**A target bulk modulus among crystals that contain copper**

Goal: a bulk modulus of 108.2 GPa (tolerance 3.0 GPa) among 11 crystals that contain copper. Method: EAM in LAMMPS, one candidate per run.

The volume per atom of each candidate is known from earlier calculations and is listed below.

| candidate | volume per atom (Å³) |
|---|---|
| Ni7Cu (Fm-3m) | 11.010 |
| NiCu5AgPt (Pmm2) | 12.578 |
| CoCu (I4_1/amd) | 11.422 |
| TiTaCu (P4/nmm) | 16.159 |
| Cu4Ag5 (I4/mmm) | 15.182 |
| AlCoCu2 (R3m) | 12.794 |
| NiCuPt (P3m1) | 12.244 |
| Cu3Ag (Cu3Au type) | 13.270 |
| Cu3Ag3Pt (Cmcm) | 14.345 |
| CoNi2Cu6Pt3 (Pmm2) | 11.711 |
| CuAg (WC type) | 14.921 |

Earlier results for crystals that contain copper show that those with a larger volume per atom mostly have a lower bulk modulus. I use this to guide the choice. Starting candidate: CuAg, result 113.3 GPa. To bring the value down, I picked Cu4Ag5, with a larger volume per atom (15.182 Å³), and got 118.1 GPa. Contrary to the rule of thumb, Cu4Ag5 lies further from the target. The volume per atom is evidently not all that counts, and I went on with further candidates. Since the value exceeds the target, I took TiTaCu, whose volume per atom is larger at 16.159 Å³. The result was 106.5 GPa. This is the crystal the search was meant to find, and no further candidates need checking.